For Si3N4 (P31c), the biaxial strain in the (0001) plane is varied until the minimum direct gap reaches 6.53 eV, within 0.03 eV. Each value comes from HSE06@PBE in GPAW. Structure relaxation was done earlier, with PBE. Settings available for runs: -3, -2, -1 and 0 %. Intermediate values are not covered.

A first run at 0 % yields 6.17 eV. -1 % is tried next and gives 6.35 eV. It was the only direction left, because the first run used an extreme setting and its value was too low. A straight line through the last two runs reaches the target at about -2.0 %. The nearest available setting is -2 %, which gives 6.53 eV. This is within the tolerance, so the search ends.

For reference, the runs described above are listed here in order of execution.

\begin{tabular}{lr}
\hline
strain (\%) & minimum direct gap (eV) \\
\hline
0 & 6.17 \\
-1 & 6.35 \\
-2 & 6.53 \\
\hline
\end{tabular}